## Determination of the pressure that sets the density of SnSiO4 (Pmma)

At which pressure does the density of SnSiO4 (Pmma) come to 2.714 g/cm³, to within 0.006 g/cm³? Calculations with PET-MAD-S 1.6 in UPET are used to find out. Calculations are available only at the following settings: 0, 1.5, 3, 4.5 and 6 GPa.

At 0 GPa, the calculated value is 2.651 g/cm³. Pressure raises the density, and the value so far is too low. The next run accordingly uses 1.5 GPa and yields 2.684 g/cm³. A straight line through the last two runs reaches the target at about 2.9 GPa. The nearest available setting is 3 GPa, which gives 2.717 g/cm³. This is within the tolerance, and the search ends.